A crystal with a specified defect formation energy from among point defects in crystals that contain carbon

The aim was to identify, among 11 point defects in crystals that contain carbon, a crystal whose defect formation energy is 1.324 eV to within 0.300 eV, with each candidate calculated in turn by r2SCAN in the unnamed plane-wave code. Table entries below give the outward shift of the neighbours of each candidate as known from earlier calculations.

| candidate | crystal structure | defect | mean outward shift of neighbours (Å) |
|---|---|---|---|
| Zr2Nb3SiCN3 | Cm | Nb vacancy (6-fold site), cell of 29 atoms | 0.239 |
| Ti3CN2 | P-3m1 | C vacancy, cell of 23 atoms | 0.074 |
| HfTaC2 | R-3m | Ta-on-Hf antisite, cell of 28 atoms | −0.033 |
| ScC | rock salt | Sc vacancy, cell of 53 atoms | 0.139 |
| NbSi3C4 | P3m1 | Si vacancy (site 3 of 3), cell of 31 atoms | 0.307 |
| GeSn2C | P-4m2 | C vacancy, cell of 31 atoms | −0.100 |
| ZrTa5C6 | P-3m1 | Ta vacancy (site 1 of 3), cell of 47 atoms | 0.069 |
| Zr3HfCN3 | Pmmm | N-on-C antisite, cell of 32 atoms | 0.017 |
| TiTaCN | R3m | N vacancy, cell of 27 atoms | 0.048 |
| HfWCN | P3m1 | C vacancy, cell of 35 atoms | 0.029 |
| CrMoCN | P-6m2 | C-on-N antisite, cell of 32 atoms | −0.001 |

Among point defects in crystals that contain carbon, a larger outward shift of the neighbours has mostly gone with a higher defect formation energy in earlier results, and the choice of candidates is guided by this.

1. The search starts with the Ta-on-Hf antisite in HfTaC2, which yields a defect formation energy of 0.971 eV.
2. Since the result falls short of the target, we moved to a larger outward shift of the neighbours and calculated the C-on-N antisite in CrMoCN (−0.001 Å), obtaining 0.911 eV.
3. The value for the C-on-N antisite in CrMoCN departs further from the target, against the expected trend, so the outward shift of the neighbours is evidently not the only factor. With the result below the target, we turned to the N-on-C antisite in Zr3HfCN3, whose outward shift of the neighbours of 0.017 Å is larger, and found −1.464 eV.
4. Contrary to the rule of thumb, the result for the N-on-C antisite in Zr3HfCN3 moved away from the target, which shows that the outward shift of the neighbours alone does not determine the outcome. Since the result falls short of the target, we moved to a larger outward shift of the neighbours and calculated the C vacancy in Ti3CN2 (0.074 Å), obtaining 1.444 eV.

With this result, the search has found the crystal it was looking for, after four runs.